Search for the biaxial strain in the (001) plane that brings the volume per atom of Zr3N2O3 (Cmc2_1) to 13.674 Å³, within 0.020 Å³. The values are calculated with PET-OMAD-S+D3(BJ) in UPET. The calculations can be done at -2.25, -1.5, -0.75 and 0 % and at no other setting.

At 0 %, the first run gives 13.918 Å³. Because stretching a crystal usually gives it more volume and the current value is too high, the next setting to try is -0.75 %. This yields 13.792 Å³. The last two runs define a straight line. It hits the target near -1.45 %. The run at -1.5 %, the nearest setting, gives 13.671 Å³. The result is close enough to the target 13.674 Å³. No further run is needed.